The aim is to find the biaxial strain in the (0001) plane at which MgCdTeS (P3m1) has a minimum direct gap of 0.37 eV, to within 0.01 eV. Each run uses PBE+SOC in VASP. The accessible settings are limited to -3.6, -2.4, -1.2 and 0 %.

At 0 %, the starting point, the result is 0.39 eV.

A value too high at the extreme setting leaves settings on one side only. Of these, -1.2 % comes next. Its result is 0.37 eV.

The target was 0.37 eV. This result is within the tolerance, so no further run is needed.